We seek the biaxial strain in the (0001) plane at which MoS2 (P6_3/mmc) attains a density of 4.918 g/cm³, within 0.006 g/cm³, using MACE-MPA-0+D3(BJ) calculations in MACE 0.3.16. Calculations are, however, available only at -0.5, 0, +0.5 and +1 %, so the answer must be drawn from these settings alone.

The calculation at 0 % returns 4.990 g/cm³. +1 % is the setting taken next. The reasoning is straightforward: the value is at present too high, and stretching a crystal usually lowers its density. At +1 % the calculation gives 4.915 g/cm³. With the target met to within the tolerance, nothing further is required. By interpolation, the setting that gives precisely 4.918 g/cm³ is about +0.960 %.